Which biaxial strain in the (0001) plane gives GaInP2 (R3m) a maximum zone-centre phonon frequency without LO shift of 346.4 cm⁻¹, to within 0.8 cm⁻¹? We find out by calculating with PBE+D3(BJ) in CP2K. The runs are limited to -1.5, 0, +1.5 and +3 %, and nothing in between.

We start at 0 % and get 354.2 cm⁻¹. That is too high, and one run doesn't tell us which way to go, so we try +3 % next, which gives 346.8 cm⁻¹. So +3 % is our answer, with 346.8 cm⁻¹. It takes two runs to get there.